Using VASP with LDA, I searched for the pressure at which the density of MgNi3C (Pm-3m) comes to 6.932 g/cm³, within 0.020 g/cm³. The settings we could run are 0, 3, 6 and 12 GPa. Nothing in between was computed.

Run 1 at 0 GPa comes out at 6.750 g/cm³.

The value so far is too low. Since pressure raises the density, the next run goes to 6 GPa, which gives 6.935 g/cm³.

Close enough to the target of 6.932 g/cm³. Done after two runs.